We want to find the share of Ge replaced by C at which Si3Ge4Sn (Cm) has a lattice parameter b of 3.50 Å, to within 0.04 Å. The calculations are done with r2SCAN in VASP. The runs can only be carried out at the following settings: 0, 25, 50, 75 and 100 %.

The first run, at 100 %, gives 2.95 Å. We started at the edge of the range of settings, and the value obtained there falls short of the target. This leaves only one side open. The second step therefore takes 75 %, and the calculation returns 3.41 Å. The direction was right, but the step was too short. The next run is at 50 %, further on. It gives 3.52 Å. The result is within the tolerance, which completes the search. In total we made three runs. For reference, interpolation between the runs gives about 54.5 % for exactly 3.50 Å.